A series of PBEsol calculations with Quantum ESPRESSO 7.5 was used to identify the biaxial strain in the (100) plane at which the effective hole mass of Ta2O5 (Cmmm) comes to 2.144 mₑ, within 0.010 mₑ. All structures used here were relaxed beforehand with PBE. Calculations are available only at the following settings: -2, -1, 0 and +1 %.

An initial calculation at +1 % yields 2.256 mₑ. Since the initial calculation was performed at the extreme setting and already exceeded the target, the search could continue in one direction only. The setting -1 % was examined next and yielded 2.147 mₑ. This agrees with the target of 2.144 mₑ within the tolerance, and the search ends after two runs.